The task is to tune the pressure for ReSnSe4 (P3m1) until its lattice parameter c is 11.802 Å, give or take 0.020 Å. Each run is a rev-vdW-DF2 calculation in VASP. Runs are possible only at 0, 0.5, 1, 1.5 and 2 GPa.

The search begins at 0 GPa, where the value is 11.974 Å. We try 1 GPa next, because the value is too high and pressure usually shortens the lattice parameters. The run gives 11.751 Å. Between 0 GPa and 1 GPa the value passes the target. The next run, at 0.5 GPa, gives 11.849 Å. No setting meets the target. 0.5 GPa and 1 GPa are neighbours, and 11.802 Å lies between their results. Neither result is within the tolerance. The closest is 0.5 GPa, with 11.849 Å. A straight line between the two results reaches 11.802 Å at about 0.74 GPa.